## A screen of films that contain silicon for a chosen work function

We want to find which of 10 films that contain silicon has a work function of 2.5 eV, within 0.1 eV. We calculate the work function for one candidate at a time with PBE in GPAW.

The following table shows the mean nearest-neighbour distance of the candidates, which earlier calculations provide.

| candidate | crystal structure | film | mean nearest-neighbour distance (Å) |
|---|---|---|---|
| SiGeSn2(100) | – | 11 Å, Ge at the surface | 2.7740 |
| TiPtSi(110) | half-Heusler | 6.3 Å | 2.4813 |
| BaSi(001) | Cmcm | 8.3 Å | 2.8872 |
| TiTaSiGe(010) | Cm | 7.1 Å | 2.5206 |
| Pd2SiGe(010) | Pmc2_1 | 6.3 Å | 2.4413 |
| MoSi3C4(11-20) | P3m1 | 7.8 Å | 1.8617 |
| NiPtSiGe(010) | Pmc2_1 | 12.0 Å | 2.3639 |
| LaAu2Si2(100) | I4/mmm | 4.4 Å | 2.6600 |
| TaSiC2(11-20) | P6_3mc | 8.1 Å | 1.9207 |
| Co2CuSi3(111) | – | 12 Å, Cu at the surface | 2.2973 |

To choose the next candidate, I rely on earlier results for films that contain silicon: those with a larger mean nearest-neighbour distance mostly have a smaller work function.

1. The search opens with LaAu2Si2(100), which gives 4.1 eV.
2. Because the result is too high, we move to a larger mean nearest-neighbour distance and choose BaSi(001) (2.8872 Å). Its result is 2.5 eV.

The result falls within the tolerance, so this is the crystal the search is after.